The question is simple: for which biaxial strain in the (0001) plane does the volume per atom of GaAlAs2 (R3m) come to 23.278 Å³, within a margin of 0.060 Å³? Calculations with GFN1-xTB in tblite supply the answer. The choice is limited, as the calculations can be carried out only at -1, 0, +1 and +2 %.

The opening run is made at 0 % and returns 22.819 Å³. At this point the value is too low. It is well established that stretching a crystal usually gives it more volume, so +2 % is the sensible next step. It gives 23.454 Å³.

A linear estimate from the last two runs points to roughly +1.4 %, so the next run is at +1 %, the nearest available, giving 23.133 Å³. No available setting hits the target. The neighbouring settings +1 % and +2 % bracket 23.278 Å³, yet both miss it by more than the tolerance allows. The nearest result comes from +1 %, with 23.133 Å³. Interpolating linearly between them puts the target at roughly +1.5 %.